Calculations with GFN1-xTB in tblite 0.8.0 were run to find the biaxial strain in the (0001) plane that brings the mean nearest-neighbour distance of AlInP2 (R3m) to 2.4343 Å, within 0.0020 Å. Only the following settings are available for the runs: -4.5, -3, -1.5 and 0 %.

The first run, at -4.5 %, gives 2.3974 Å.

It is known that stretching a crystal usually moves its atoms apart. As the current value is too low, the next setting is -1.5 %, and it gives 2.4231 Å.

According to a straight line through the last two runs, about -0.2 % should meet the target. The run at 0 %, the closest setting, gives 2.4344 Å.

This lies within the tolerance, and the search ends here.

The table below gives every run in the order of execution.

```
strain (%)  mean nearest-neighbour distance (Å)
-4.5                                     2.3974
-1.5                                     2.4231
0                                        2.4344
```